### Screening crystals of space group Fm-3m for a specified transverse speed of sound

The aim here is to identify, among 13 crystals of space group Fm-3m, a crystal whose transverse speed of sound equals 2.788 km/s within 0.100 km/s. Candidates are calculated one after another with r2SCAN in VASP 6.6.1.

The candidates, together with their volumes per atom from earlier calculations, are listed below.

| candidate | volume per atom (Å³) |
|---|---|
| Cs2NbSbO6 | 13.96 |
| Ba2AlOsO6 | 12.42 |
| Ca6SiSnN2 | 22.75 |
| LaMg3 | 26.24 |
| Sr2FeBiO6 | 13.38 |
| Ba2BiPO6 | 13.56 |
| Nb3Ag | 17.82 |
| Rb2TiCl6 | 27.61 |
| Cs2MnF6 | 19.70 |
| Cs2PtCl6 | 30.50 |
| Rb2TaNbO6 | 13.19 |
| K2ReBr6 | 31.71 |
| WMo3 | 15.77 |

Among crystals of space group Fm-3m, a larger volume per atom has in earlier results mostly gone together with a lower transverse speed of sound. The search draws on this tendency.

1. The first candidate is Ba2AlOsO6, for which the transverse speed of sound comes out as 3.604 km/s.
2. Being too high, this value points to a crystal with a larger volume per atom. Nb3Ag, with 17.82 Å³, is calculated next and gives 1.950 km/s.
3. Drawing a straight line through the two most recent results, the target corresponds to a volume per atom of approximately 15.08 Å³. The closest remaining candidate is WMo3, at 15.77 Å³, which gives 3.303 km/s.

On the basis of the results obtained so far and the criterion that guided the search, the desired crystal would be expected to have a volume per atom between 15.77 Å³ and 17.82 Å³. None of the remaining candidates falls within this interval, and the search therefore ends without a match. The closest result was that of WMo3, at 3.303 km/s.